Screening crystals that contain selenium for a given effective hole mass

The aim is to find which of 12 crystals that contain selenium has an effective hole mass of 0.300 mₑ, to within 0.010 mₑ. The effective hole mass is calculated for one candidate at a time with PBE in GPAW with local orbitals. The candidates and their band gap, as obtained in earlier calculations, are tabulated below.

```json
[
  {"candidate": "Zn4Te2SeS", "structure": "P3m1", "band gap (eV)": 0.408},
  {"candidate": "Zn5Cd5Se8S2", "structure": "Cm", "band gap (eV)": 0.654},
  {"candidate": "MgZnSeS", "structure": "P3m1", "band gap (eV)": 1.610},
  {"candidate": "MgZnCd2Te3Se", "structure": "Pm", "band gap (eV)": 0.893},
  {"candidate": "Mg2BeSeS2", "structure": "P3m1", "band gap (eV)": 2.396},
  {"candidate": "Mg2Zn2TeSeS2", "structure": "P1", "band gap (eV)": 1.401},
  {"candidate": "BeCdSeS", "structure": "Cm", "band gap (eV)": 1.619},
  {"candidate": "Cd7Te4Se2S", "structure": "Cm", "band gap (eV)": 0.383},
  {"candidate": "CdPbSeS", "structure": "Cm", "band gap (eV)": 1.271},
  {"candidate": "Zn2Cd2SeS3", "structure": "Fmm2", "band gap (eV)": 1.145},
  {"candidate": "Zn5Te3Se2", "structure": "Cm", "band gap (eV)": 0.906},
  {"candidate": "Zn2Cd2Te3Se", "structure": "Pmm2", "band gap (eV)": 0.628}
]
```

For crystals that contain selenium, previous results indicate that the effective hole mass is mostly larger where the band gap is larger, and the search makes use of this.

The search starts with Mg2Zn2TeSeS2, which gives 0.426 mₑ. Since the result is above the target, Zn5Te3Se2 is chosen next for its smaller band gap of 0.906 eV. Its result is 0.190 mₑ. Linear estimate from the last two results: band gap about 1.137 eV. Closest remaining candidate: Zn2Cd2SeS3, at 1.145 eV. Result: 0.300 mₑ. That matches the target of 0.300 mₑ to within tolerance, so this crystal is the one sought, found after three runs.